Worked example: tuning the mean nearest-neighbour distance of YAl2 (cubic Laves) through the pressure

The task in this exercise is to find the pressure that brings the mean nearest-neighbour distance of YAl2 (cubic Laves) to 2.932 Å, to within 0.001 Å, using MACE-MPA-0 as implemented in MACE 0.3.16. Calculations are available only at the following settings: 0, 0.5, 1 and 2 GPa.

To start, we try 0 GPa, which gives 2.946 Å. Physics tells us that pressure usually brings the atoms closer together. With the current value too high, the search moves to 1 GPa, which gives 2.932 Å. We have reached the target of 2.932 Å within the tolerance, so we stop.